The question addressed was at what biaxial strain in the (001) plane the density of NiSi (Pmmn) would be 6.16 g/cm³, with a tolerance of 0.01 g/cm³. It was answered by a series of PET-OMat-S calculations in UPET. The calculations were restricted to -0.75, 0, +0.75 and +1.5 %, and no other settings were available.

The first run, at 0 %, gave 6.23 g/cm³. The current value was too high, and because stretching a crystal usually lowers its density, the search turned to the side this implied. At +1.5 % the result was 6.10 g/cm³. A linear estimate put the target at approximately +0.81 %. The closest setting that could be used was +0.75 %, where the result was 6.16 g/cm³. As this was within the tolerance, the search stopped at that point.